This study seeks the biaxial strain in the (001) plane that brings the volume per atom of TaNb3As2P2 (C2) to 17.40 Å³, within 0.06 Å³, by means of PET-OMat-S calculations with UPET. The set of settings at which runs were possible comprises 0, +1.5, +3 and +4.5 % and no others.

The first run, at +4.5 %, gives 18.14 Å³. The current value is too high. As stretching a crystal usually gives it more volume, the appropriate next setting is +3 %, for which the calculation returned 17.75 Å³. From a linear estimate through the last two points, the target is expected near +1.7 %. We therefore run at +1.5 %, the closest available setting, and obtain 17.36 Å³. This value lies within the tolerance, and the search therefore ends after three runs.